Finding the biaxial strain in the (100) plane at which Ti2NiIrSi2 (Pmn2_1) reaches a target strain normal to the plane

We want a strain normal to the plane of -4.69 % for Ti2NiIrSi2 (Pmn2_1), within 0.50 %. The setting to change is the biaxial strain in the (100) plane. All runs are CHGNet 0.3.0 calculations in the chgnet package. We can only run the calculation at -3, -1.5, +1.5 and +3 %. No other settings are available.

At +1.5 %, the first run gives -2.39 %. From physics we know that a crystal that is stretched in a plane usually gets thinner across it. The current value is too high, so we move to +3 %. The result is -4.94 %.

This is close enough to -4.69 %. The search ends after two runs. If we interpolate between the runs, we get -4.69 % exactly at about +2.85 %.